Among 11 crystals of space group I-4m2, I looked for one with an elastic constant C11 of 263.57 GPa (within 10.00 GPa), calculating candidates one by one with SevenNet-0 in SevenNet. Earlier calculations provide the formation energy for every candidate, as shown in the following table.

| candidate | formation energy (eV/atom) |
|---|---|
| HfNiIrSi2 | -0.816 |
| TaAl2Ru | -0.477 |
| TiAl2Ir | -0.767 |
| Ti2SiGeO8 | -2.500 |
| Hf2SiGeO8 | -2.920 |
| SnSiO4 | -1.943 |
| Ga5SbP4 | -0.342 |
| HfSiGeSnO8 | -2.370 |
| AlGa2Sb2As | 0.030 |
| Zr2SiGeO8 | -2.813 |
| CaMnIrP2 | -0.839 |

For crystals of space group I-4m2, previous results indicate that the formation energy and the elastic constant C11 tend to move in opposite directions: where the formation energy is higher, the elastic constant C11 is mostly lower. This informs the order of candidates.

For the first candidate, TiAl2Ir, the elastic constant C11 comes out as 193.06 GPa. Too low, so SnSiO4 was next, as its formation energy of -1.943 eV/atom is lower. The result was 269.54 GPa. The result agrees with 263.57 GPa, which identifies this crystal as the one sought.